I looked among 12 crystals of space group R3m for a minimum direct gap of 1.581 eV, within 0.060 eV. The minimum direct gap was calculated for one candidate after another, with revTPSS in VASP. The crystal structures come from an earlier relaxation with PBEsol.

The mean atomic mass of each candidate is already known and is listed below.

| candidate | mean atomic mass (u) |
|---|---|
| SrMgSO | 40.00 |
| Cd3PbTe4 | 131.85 |
| Ga3In2As4P | 76.95 |
| BaSnPCl | 80.62 |
| Y2ScGaN4 | 43.56 |
| BaMgSO | 52.42 |
| CaMgSO | 28.11 |
| Ga5As4P | 67.93 |
| AlBP2 | 24.93 |
| LaInTeS | 103.35 |
| Al2AsP | 39.96 |
| Ga5As2P3 | 59.14 |

For crystals of space group R3m, earlier results indicate that a higher mean atomic mass mostly goes with a smaller value of minimum direct gap, and I chose the candidates with this in mind.

I started with BaMgSO, which gives 2.639 eV.

Too high, so I looked for a higher mean atomic mass and took LaInTeS (103.35 u). The result is 1.530 eV.

This crystal is the one I was looking for.